**Volume per atom of Y2GaInS6 (P-6m2) as a function of pressure**

At which pressure does the volume per atom of Y2GaInS6 (P-6m2) reach 21.83 Å³, within 0.07 Å³? We answer this with LDA calculations in CP2K. Calculations are available only at 0, 1.5, 3, 4.5 and 6 GPa.

A first calculation at 0 GPa yields 22.62 Å³.

Because pressure lowers the volume per atom, a value that is too high points to 1.5 GPa. It gives 22.23 Å³.

The linear estimate is about 3.0 GPa. Its nearest available setting, 3 GPa, returns 21.88 Å³.

This is within tolerance, and the search ends.

The following table collects all runs above, in order of execution.

| pressure (GPa) | volume per atom (Å³) |
|---|---|
| 0 | 22.62 |
| 1.5 | 22.23 |
| 3 | 21.88 |